Using PBEsol in VASP 6.6.1, we search for the pressure that gives CaSnO3 (R3m) a minimum direct gap of 3.000 eV, within 0.070 eV. Only the settings 0, 4, 8 and 16 GPa were available for the calculations.

The first run, at 4 GPa, gives 2.788 eV. The value is below the target. With only one run we cannot tell which direction helps, so we try 16 GPa as well, which gives 3.748 eV. Drawing a straight line through the last two results, we expect the target at about 6.7 GPa. The nearest setting we can use is 8 GPa. It gives 3.130 eV. The search ends without a match. The target of 3.000 eV falls between the results for the neighbouring settings 4 GPa and 8 GPa, but both miss it by more than the tolerance. Of the two, 8 GPa comes closest with 3.130 eV, and a straight line between them meets the target at about 6.5 GPa.